Using r2SCAN in the unnamed plane-wave code, we go through 9 films that contain zinc one at a time, looking for a band gap of 3.0 eV within 0.1 eV.

From earlier calculations we already know the mean nearest-neighbour distance of each candidate:

```
candidate,crystal structure,film,mean nearest-neighbour distance (Å)
ZnCdO2(11-20),P3m1,16.8 Å,2.00
ZnSnF6(10-10),R-3,7.6 Å,1.93
MgZn2P2(11-20),P-3m1,3.9 Å,2.39
Mg4Zn3O7(001),C2/m,13.4 Å,2.04
ZrZnN2(11-20),P3m1,4.9 Å,1.93
Zn2Ag(10-10),P6_3/mmc,4.4 Å,2.61
Na6ZnSn2(010),C2/m,8.2 Å,2.90
LaMg2Zn2(100),I4/mmm,8.6 Å,2.73
K4ZnP2(11-20),R-3m,11.3 Å,2.77
```

Earlier results give a guide for films that contain zinc: when the mean nearest-neighbour distance is larger, the band gap is mostly smaller.

Starting with MgZn2P2(11-20), we get 1.8 eV.

Since the result is below the target, we pick ZnSnF6(10-10), with a smaller mean nearest-neighbour distance of 1.93 Å. Result: 3.0 eV.

This is the crystal we were looking for, found after two runs.